The task is to find, among 13 crystals that contain zinc, one whose formation energy equals -0.568 eV/atom within 0.090 eV/atom. Calculations with PBE in Quantum ESPRESSO 7.5 are done one candidate at a time.

Below, the candidates appear with their known mean atomic mass.

```
candidate     structure  mean atomic mass (u)
ZnHg2SeS2          P3m1                 101.6
Mg3Zn2O5         I4/mmm                  28.4
MgZnCd2Se4           Pc                  78.8
La2ZnRh          P4/mmm                 111.5
ZnCd4TeSe4          R3m                  95.9
Zn3TeSeS           P3m1                  72.5
Zn4SnS5           I-4m2                  54.1
ScZn2Al2InO8         Pm                  33.7
Sc2ZnO4             R3m                  31.3
Ca8ZnSnO10         R-3m                  33.2
ZnNi2O4          spinel                  35.3
MgZn2Cd3O6           Cm                  49.0
ZrZn3             Fm-3m                  71.8
```

Earlier results for crystals that contain zinc show a pattern. Those with a higher mean atomic mass mostly have a higher formation energy. This guides the choice of candidates. The search starts with La2ZnRh, which gives -0.469 eV/atom. The result lies above the target. We therefore turn to a crystal with a lower mean atomic mass: ZnHg2SeS2, at 101.6 u. Its value is -0.327 eV/atom. This result for ZnHg2SeS2 runs against the rule of thumb. Other factors besides the mean atomic mass play a part. The search proceeds. Since the value is too high, the next candidate is MgZnCd2Se4, whose mean atomic mass is lower (78.8 u). Result: -0.782 eV/atom. On a linear estimate, the target corresponds to a mean atomic mass of about 89.5 u. The nearest remaining candidate is ZnCd4TeSe4, with a mean atomic mass of 95.9 u. It yields -0.569 eV/atom. This is the crystal we were looking for.